### HgZnTe2 (I-42d): adjusting the thickness of a film with (110) faces to set the mean nearest-neighbour distance

The question is at which thickness of a film with (110) faces the mean nearest-neighbour distance of HgZnTe2 (I-42d) reaches 2.673 Å, within 0.001 Å. I answered it with SevenNet-0 calculations in SevenNet. Calculations can only be done at 6.7, 8.9, 11.1 and 13.4 Å.

The first run, at 8.9 Å, gives 2.681 Å. The result lies above the target, so a second point is needed to find the direction. At 13.4 Å the value is 2.694 Å. That moved away from the target, so I switched to 6.7 Å, on the opposite side, which gives 2.673 Å. That is within the tolerance, so the search stops here.